## Matching a required minimum direct gap within crystals of space group P-6m2

The task in this entry is to find, among 10 crystals of space group P-6m2, one whose minimum direct gap is 4.536 eV within 0.200 eV. Each candidate is calculated separately with PBE+D3(BJ) in SIESTA 5.4.2.

The formation energy of each candidate is known from earlier calculations and is listed below.

| candidate | formation energy (eV/atom) |
|---|---|
| Na6BiSb | −0.440 |
| GaInSeS | −0.590 |
| GaInSe2 | −0.527 |
| GaInS2 | −0.683 |
| LiLaF4 | −3.777 |
| KSr2AsI2 | −1.701 |
| GaInTe2 | −0.286 |
| KPb2PCl2 | −1.077 |
| KSr2AsCl2 | −1.931 |
| Cs3BrCl2 | −2.259 |

For crystals of space group P-6m2, earlier results show that a smaller minimum direct gap mostly comes with a higher formation energy. This guides my choice among the candidates.

KPb2PCl2 comes first and gives 0.669 eV. The result stays under the target, so the next candidate should have a lower formation energy. For LiLaF4, with −3.777 eV/atom, I get 5.088 eV. That is too high, so I turn to a crystal with a higher formation energy: KSr2AsCl2, whose formation energy is −1.931 eV/atom. It gives 0.727 eV. That is too low, so I turn to a crystal with a lower formation energy: Cs3BrCl2, whose formation energy is −2.259 eV/atom. It gives 4.565 eV. This is the crystal I was looking for.